We want to find, among 13 crystals of the NiAs type, one whose minimum direct gap is 2.967 eV to within 0.100 eV. Each candidate is calculated in turn with r2SCAN in the unnamed code. Each candidate's mean atomic mass is known in advance, as shown in the following table.

| candidate | mean atomic mass (u) |
|---|---|
| AlN | 20.5 |
| ZnS | 48.7 |
| CaTe | 83.8 |
| MgTe | 76.0 |
| MnTe | 91.3 |
| BaS | 84.7 |
| BeSe | 44.0 |
| MnSe | 67.0 |
| PbTe | 167.4 |
| GaN | 41.9 |
| CdSe | 95.7 |
| MgSe | 51.6 |
| BaO | 76.7 |

To pick candidates, we rely on what earlier results for crystals of the NiAs type show: those with a higher mean atomic mass mostly have a smaller minimum direct gap.

The search begins with MnTe, at 1.339 eV. Below target. A candidate with a lower mean atomic mass is taken: ZnS, mean atomic mass = 48.7 u, giving 2.384 eV. A linear estimate based on the last two results points to a mean atomic mass of about 24.9 u. Among the candidates still open, AlN (20.5 u) is nearest, giving 5.913 eV. From a straight line through the previous two points, the target should correspond to a mean atomic mass near 44.0 u. BeSe, with 44.0 u, is the closest candidate left and comes out at 3.005 eV. That does it: BeSe comes out at 3.005 eV, within the tolerance of the target, after four runs altogether.